A formation energy of -0.50 eV/atom, within 0.03 eV/atom, is looked for among 13 crystals of space group Pm. Candidates are calculated singly with LDA in CP2K.

Values of mean nearest-neighbour distance, known for each candidate from previous calculations, are summarised in the following table.

```
candidate      mean nearest-neighbour distance (Å)
Si3Ge12Sn                                    2.403
Fe2Sb2PS                                     2.309
Ga3InSb2As2                                  2.508
CdGeH2O4                                     1.399
Y2GaAsN4                                     1.988
Al8Se7S                                      2.407
Al4TeSeS2                                    2.347
Si2Ge3SnN8                                   1.773
Ga6As4PN                                     2.253
TiVMo2Te8                                    2.698
Bi2Sb2Te2Se3S                                2.842
AlGa3SbPN2                                   2.055
GeSnSb4Te5S3                                 2.772
```

For crystals of space group Pm, earlier results indicate that the formation energy is mostly higher when the mean nearest-neighbour distance is larger. This trend was applied when selecting candidates. Ga6As4PN is calculated first, and its formation energy comes out as -0.31 eV/atom. The result is above the target. AlGa3SbPN2, whose mean nearest-neighbour distance is smaller (2.055 Å), is calculated next, and -0.36 eV/atom is obtained. The linear estimate from the last two results is a mean nearest-neighbour distance of about 1.501 Å. The remaining candidate nearest to that is CdGeH2O4, at 1.399 Å, and it gave -1.56 eV/atom. Following a straight line through the last two results, a mean nearest-neighbour distance of about 1.978 Å should fit. Y2GaAsN4, with 1.988 Å, is the nearest remaining and gives -0.98 eV/atom. Search outcome: no match. According to the guiding rule and the values computed so far, the wanted crystal should have a mean nearest-neighbour distance in the range 1.988 Å to 2.055 Å. No candidate left untested falls within this range. The closest value, -0.36 eV/atom, was given by AlGa3SbPN2.